To determine at which thickness of a film with (110) faces the minimum direct gap of ScAlN2 (P4/mmm) comes to 1.134 eV (within 0.009 eV), we performed a series of LDA calculations with VASP. Runs can be carried out only at 6.4, 8.5, 10.7 and 12.8 Å, with no intermediate settings.

The search starts at 6.4 Å with a result of 1.265 eV. With the first run placed at one end of the range of settings and its result too high, all remaining candidates lie on a single side. Among them, 10.7 Å comes next, and it gives 1.136 eV. The value is within the tolerance, which ends the search.